# Finding the biaxial strain in the (100) plane that gives CdCu2SiTe4 (I-42m) the wanted band gap

The band gap of CdCu2SiTe4 (I-42m) depends on the biaxial strain in the (100) plane. Target: 0.33 eV, tolerance 0.01 eV. Each run is a PBEsol calculation in VASP 6.6.1. We can run at -4.5, -3, -1.5 and 0 % and at no other setting.

First run, at -1.5 %: 0.37 eV. Above target. We try -4.5 % to learn which way to move. It gives 0.25 eV. A straight line through the last two runs reaches the target at about -2.5 %. The nearest available setting is -3 %. It gives 0.33 eV. This is within the tolerance. The search ends after three runs.